Effect of pressure on the width of the top valence band of ZnGeP2 (chalcopyrite)

Target: a width of the top valence band of 1.72 eV for ZnGeP2 (chalcopyrite), within 0.03 eV. Setting varied: pressure. Method: r2SCAN in the unnamed code. The data set covers -2, -1, 0, 0.9, 2.1, 4.5, 9, 15, 22.5 and 30 GPa and no other settings.

At 0 GPa, the first run gives 1.49 eV. The result is below the target. A second run at 0.9 GPa shows the direction. It gives 1.51 eV. By a straight line through the last two points, the target lies at about 10.35 GPa. Nearest setting: 9 GPa. Result: 1.72 eV. The target is met within the tolerance. The search ends after three runs.